Crystals of space group R3: screening for a target band gap

Target for this search: a band gap of 3.89 eV, within 0.20 eV, among 12 crystals of space group R3. The candidates are calculated one by one with rSCAN in GPAW. All calculations start from geometries relaxed with PBEsol. The mean atomic mass of each candidate, known beforehand, is given in the table below.

| candidate | mean atomic mass (u) |
|---|---|
| KLiBi2O6 | 56.00 |
| In3BiO6 | 64.94 |
| TiRu2BiO6 | 55.50 |
| WSn3Pb3O12 | 71.24 |
| ScAlIn2O6 | 39.76 |
| KLiTa2O6 | 50.39 |
| ScAlGaBiO6 | 44.66 |
| Li2GeTeO6 | 31.01 |
| Lu2AlGaO6 | 54.26 |
| Fe4Si3Pb | 64.35 |
| Ga3InO6 | 42.00 |
| MgZnSn2O6 | 42.31 |

The choice is guided by a trend seen in earlier results for crystals of space group R3: where the mean atomic mass is higher, the band gap is mostly smaller. The search began with ScAlIn2O6. Its band gap came out as 3.34 eV. Too low. Following the rule of thumb, Li2GeTeO6 was chosen next for its lower mean atomic mass of 31.01 u, and it gave 3.84 eV. This identifies the crystal in question, and no further candidates were examined.